The aim was to find the pressure at which the volume per atom of Ag3Sn (P-6m2) reached 17.663 Å³, within 0.070 Å³. Calculations with WC in Quantum ESPRESSO 7.5 were used to answer this. Only the settings 0, 2.5, 5, 7.5 and 10 GPa were available for the runs.

The first run, at 0 GPa, gave 18.648 Å³. The current value was too high, and pressure lowers the volume per atom. Accordingly, 5 GPa was chosen as the next setting. Its run gave 17.805 Å³. Continuing in the same direction, the next run was made at 7.5 GPa. The result was 17.461 Å³. The target of 17.663 Å³ fell between the results of 5 GPa and 7.5 GPa, two neighbouring settings, and neither result was within the tolerance. The search therefore ended without a match. Of the two, 5 GPa came closest, with 17.805 Å³. Interpolating linearly between the two results gave an estimate of about 6.0 GPa for the target.